## Searching among crystals of three elements for a target mean nearest-neighbour distance

Using PBE+D3 in CP2K, we compute the mean nearest-neighbour distance of 11 crystals of three elements one by one until a candidate reaches 2.573 Å within 0.050 Å. The following table gives the known mean atomic mass of each candidate.

| candidate | structure | mean atomic mass (u) |
|---|---|---|
| Sr2CuO3 | Immm | 48 |
| BaIBr | half-Heusler | 115 |
| Cd4SeS3 | P-43m | 78 |
| GaAlSb2 | P3m1 | 85 |
| Ga3Sb2As | Imm2 | 88 |
| Ga2TeSe | P3m1 | 87 |
| CsRbBr2 | R-3m | 95 |
| ZnGeN2 | P3m1 | 42 |
| NaAgO | P4/mmm | 49 |
| In2SbAs | P-4m2 | 107 |
| LaGa3Ag | I-4m2 | 91 |

Among crystals of three elements, earlier results indicate that the mean atomic mass and the mean nearest-neighbour distance mostly rise together, with a higher mean atomic mass pointing to a larger mean nearest-neighbour distance. This guides the search.

The search begins with In2SbAs, which yields 2.734 Å. A lower mean atomic mass should lower the result, so we calculate CsRbBr2, with 95 u, and find 3.603 Å. Against expectation, the result for CsRbBr2 is further from the target, so the mean atomic mass gives only partial guidance. We keep searching. To bring the value down, we move to Sr2CuO3, which has a lower mean atomic mass (48 u). Its result is 2.152 Å. The value falls short of the target. We therefore choose Cd4SeS3, whose mean atomic mass is higher at 78 u, and obtain 2.562 Å. The value matches the target of 2.573 Å within the tolerance, so this crystal ends the search after four runs.